This search looks for the uniaxial strain along z at which CoSi (P2_13) has a volume per atom of 10.77 Å³, within 0.02 Å³. Each run uses PBE in the unnamed code. Runs are available only at -4.59, -1.66, -0.58, 0 and +2.59 %.

At -4.59 %, the first run gives 10.38 Å³. So far the result is too low. Because stretching a crystal usually gives it more volume, the search moved to -1.66 %. That run gave 10.69 Å³. A straight line through the last two runs reaches the target at about -0.90 %. The nearest available setting is -0.58 %. It gives 10.81 Å³. The settings -1.66 % and -0.58 % are neighbours. The target of 10.77 Å³ lies between their results. Neither result is within the tolerance. The closer one is -0.58 %, with 10.81 Å³. A straight line between the two results reaches the target at about -0.94 %.